Target: a mean nearest-neighbour distance of 2.164 Å ± 0.002 Å for Ba2HfTiO6 (Fm-3m). Setting varied: biaxial strain in the (001) plane. Method: r2SCAN, run in the unnamed code. Only the settings -3, -2, -1 and 0 % are available for runs.

The first run, at 0 %, gives 2.179 Å. The result so far is too high. As stretching a crystal usually moves its atoms apart, the search moves to -2 %, which yields 2.149 Å. The last two runs give a linear estimate of about -1.0 %. At -1 %, the nearest available setting, the result is 2.164 Å. That is within the tolerance. The search stops here, after three runs.